Calculations with rSCAN in GPAW 26.7.0 serve to determine the strain along [001] under uniaxial stress at which SrTe (rock salt) reaches a band gap of 2.06 eV, within 0.01 eV. The accessible settings are limited to -2.4, -1.2, 0, +1.2 and +2.4 %, and no intermediate values can be run.

The first run, at 0 %, gives 2.14 eV.

Since the value is too high and a single run gives no direction, a second run follows at +1.2 %, giving 2.16 eV.

Wrong direction. At -2.4 %, on the other side, the result is 2.07 eV.

This meets the target of 2.06 eV within the tolerance, and no further runs are needed after three runs.

Listed in the following table are all runs, in the order they were made.

| strain (%) | band gap (eV) |
|---|---|
| 0 | 2.14 |
| 1.2 | 2.16 |
| -2.4 | 2.07 |